Which of 12 crystals of space group P3m1 has a volume per atom of 28.59 Å³, within 0.50 Å³? The volume per atom was calculated for one candidate at a time with SCAN in VASP.

The mean atomic mass is available for all candidates and is tabulated here.

```
candidate  mean atomic mass (u)
HfSiC2                       58
GeSn2C                       81
YbMg2BiSb                   110
AlGaInP3                     51
AlB2PN2                      18
ZrSiC2                       36
Al3NiCuRu                    51
TiSiC2                       25
Si7Sn                        39
GaAlP2                       40
CuAg2Sn                      99
TiNbVN3                      39
```

Earlier results for crystals of space group P3m1 show that those with a higher mean atomic mass mostly have a larger volume per atom. This tendency guides the choice of the next candidate.

Starting with Si7Sn, the result is 21.61 Å³.

To raise the result, a candidate with a higher mean atomic mass is needed. GeSn2C, at 81 u, gives 22.06 Å³.

The next candidate is YbMg2BiSb, selected for its higher mean atomic mass of 110 u, since the previous value was too low. Its result is 28.44 Å³.

This is the crystal that was looked for, and the search concludes after three runs.